Calculations with PBE in VASP are used to find the pressure at which the lattice parameter c of InAlSb2 (R3m) comes to 22.29 Å, within 0.03 Å. The choice is limited to 0, 1, 2 and 4 GPa, since these are the only settings at which runs can be made.

The result of the first run, at 4 GPa, is 21.71 Å. Here the value is too low, and pressure usually shortens the lattice parameters. This points to 1 GPa as the next setting, which yields 22.12 Å.

Drawing a straight line through the two latest points puts the target at roughly -0.2 GPa. At 0 GPa, the nearest available setting, the result is 22.28 Å. This meets the target of 22.29 Å within the tolerance, and no further runs are needed.